Searching crystals with the wurtzite structure for a target lattice parameter a

Using MACE 0.3.16 at the MACE-MPA-0 level, we looked for a crystal among 14 crystals with the wurtzite structure whose lattice parameter a is 4.2828 Å, within 0.0600 Å, one calculation at a time.

The mean atomic mass is already known for each candidate:

```json
[
  {"candidate": "BAs", "mean atomic mass (u)": 42.9},
  {"candidate": "ZnSe", "mean atomic mass (u)": 72.2},
  {"candidate": "CdTe", "mean atomic mass (u)": 120.0},
  {"candidate": "CuO", "mean atomic mass (u)": 39.8},
  {"candidate": "MgTe", "mean atomic mass (u)": 76.0},
  {"candidate": "GeSn", "mean atomic mass (u)": 95.7},
  {"candidate": "HgSe", "mean atomic mass (u)": 139.8},
  {"candidate": "GaP", "mean atomic mass (u)": 50.3},
  {"candidate": "LiI", "mean atomic mass (u)": 66.9},
  {"candidate": "SiC", "mean atomic mass (u)": 20.0},
  {"candidate": "SiSn", "mean atomic mass (u)": 73.4},
  {"candidate": "AlP", "mean atomic mass (u)": 29.0},
  {"candidate": "CdSe", "mean atomic mass (u)": 95.7},
  {"candidate": "MoN", "mean atomic mass (u)": 55.0}
]
```

For crystals with the wurtzite structure, earlier results show that a higher mean atomic mass mostly goes with a larger lattice parameter a. The choice of candidate follows this.

Starting with MgTe, we obtain 4.6042 Å.

The result is above the target, so we moved to MoN, whose mean atomic mass is lower at 55.0 u. It gives 2.9560 Å.

Linearly, the target should lie at a mean atomic mass of about 71.9 u. The nearest remaining crystal is ZnSe (72.2 u), which gives 4.0665 Å.

A straight line through the last two results puts the target at a mean atomic mass of about 75.6 u. Of those left, SiSn comes nearest (73.4 u), and it gives 4.2619 Å.

That identifies the crystal sought, and no further candidates are needed.